Which of 9 crystals of four elements has a Young's modulus of 47.86 GPa, within 10.00 GPa? The Young's modulus is calculated with PET-MAD-S 1.6 in UPET, one candidate at a time.

Values of mean nearest-neighbour distance for the candidates, taken from earlier calculations:

```
candidate           mean nearest-neighbour distance (Å)
HfTa2Nb2C5 (R-3m)                                2.2406
Sn8Pb2Te5Se5 (Cm)                                2.9864
Hf2Nb2VC5 (R3m)                                  2.2248
Ga3InSb2As2 (P3m1)                               2.5624
GaIn6Sb2As5 (R3m)                                2.6297
AlGa2AsN2 (P3m1)                                 2.0035
AlIn2B5N8 (P3m1)                                 1.6405
TaNb2VN4 (P3m1)                                  2.1808
KMg2GaS4 (I-42m)                                 2.4221
```

Among crystals of four elements, those with a larger mean nearest-neighbour distance have mostly had a lower Young's modulus in earlier results, and the choice of candidates follows this.

1. For HfTa2Nb2C5, the first candidate, the Young's modulus is 393.06 GPa.
2. Too high. Next is Sn8Pb2Te5Se5, whose mean nearest-neighbour distance is larger at 2.9864 Å, giving 46.53 GPa.

The value falls inside the tolerance, so the search stops with this crystal.